To find the pressure at which Ga2Cu2Se3S (C2) has a maximum zone-centre phonon frequency without LO shift of 333 cm⁻¹ (within 1 cm⁻¹), I ran a series of PET-OMat-S+D3(BJ) calculations with UPET 0.3.1. We can run the calculation at 0, 1, 2, 3 and 4 GPa and at no other setting.

At 0 GPa, the first result is 326 cm⁻¹. The first run used the setting at the very end of the range, and its result was too low, so the search continued with the settings on the only side left, beginning with 2 GPa. It gave 340 cm⁻¹.

From a straight line through the last two runs, the target should be met at around 1.0 GPa. The closest setting is 1 GPa, and it gives 333 cm⁻¹. That meets the target within the tolerance, so we can stop here.